The pressure at which the band gap of Ga4GeO8 (C2/m) reaches 1.46 eV, within 0.04 eV, was determined from BLYP calculations performed with SIESTA 5.4.2. No runs are possible at settings other than 0, 3, 6 and 12 GPa.

At 12 GPa, a value of 2.23 eV was obtained.

The first run sat at the edge of the available settings and exceeded the target. The search therefore moved inward to 3 GPa, where the result was 1.65 eV.

A linear estimate from the previous two runs suggests 0.1 GPa. Accordingly, 0 GPa was chosen as the nearest available setting, yielding 1.46 eV.

Agreement within the tolerance was thereby reached after three runs, and the search was ended.